For MoSi2C3 (Imm2), the aim was to find the strain along [100] under uniaxial stress at which the density of states near the Fermi level came to 0.41 states/eV per atom, to within 0.01 states/eV per atom. This was done by calculations with PBE, using GPAW. No settings other than -2.25, -1.5, -0.75 and 0 % could be used for the runs.

At 0 %, the first calculation yielded 0.46 states/eV per atom. The first run used the extreme setting at one end of the available range, and its value was already too high. Only settings on one side of it could therefore bring the value down, and the next run used −0.75 %, which gave 0.44 states/eV per atom.

Since the last step had moved toward the target without reaching it, the search went on to −1.5 %. This gave 0.41 states/eV per atom. Since the value was within the tolerance, the search concluded, having required three runs in all.

The runs described above are listed in the table below in the order in which they were carried out.

\begin{tabular}{lr}
\hline
strain (\%) & DOS within 0.2 eV of the Fermi level (states/eV per atom) \\
\hline
0 & 0.46 \\
-0.75 & 0.44 \\
-1.5 & 0.41 \\
\hline
\end{tabular}